The task was to set the biaxial strain in the (100) plane so that SnSiO4 (C2) had a volume per atom of 18.36 Å³, within 0.10 Å³. Calculations with PBE in VASP answered it. We could run the calculations at -3, -1.5, 0, +1.5 and +3 % and at no other settings.

The search began at 0 %, which gave 18.81 Å³.
The current value was too high. The next step followed from the fact that stretching a crystal usually gives it more volume. We chose -1.5 %. It gave 18.33 Å³.
The result was close enough to the target of 18.36 Å³. The search ended after two runs.